We want to find the biaxial strain in the (001) plane at which Ge2TeS (Cm) has a band gap of 0.557 eV, within 0.010 eV. The runs are done with r2SCAN in VASP 6.6.1. Keep in mind that calculations are available only at -2, -1, 0, +1 and +2 %, so the answer has to be one of these settings.

The first run, at -1 %, gives 0.520 eV.

The result falls short of the target. A second point is needed to see the trend, and at +1 % we find 0.344 eV.

The direction was wrong. On the other side, at -2 %, we find 0.558 eV.

That is within the tolerance, which ends the search after three runs.

Interpolated between the runs we made, the setting for exactly 0.557 eV is about -1.97 %.